**Biaxial strain in the (100) plane required for a chosen density in WMoN3F3 (Cm)**

The aim is to find the biaxial strain in the (100) plane at which WMoN3F3 (Cm) has a density of 4.77 g/cm³ to within 0.02 g/cm³, using PET-OMat-S in UPET. Calculations can only be run at the following settings: -2.4, -1.2, 0, +1.2 and +2.4 %.

Starting at 0 %, we obtain 4.90 g/cm³.

Stretching a crystal usually lowers its density, as is well established. With the value too high, the search moves to +2.4 % and obtains 4.68 g/cm³.

Drawing a straight line through the last two results suggests about +1.4 %. The nearest setting we can use is +1.2 %, giving 4.78 g/cm³.

That meets the tolerance, and the search finishes after three runs.

The table below summarises each run in turn, in the order carried out.

| strain (%) | density (g/cm³) |
|---|---|
| 0 | 4.90 |
| 2.4 | 4.68 |
| 1.2 | 4.78 |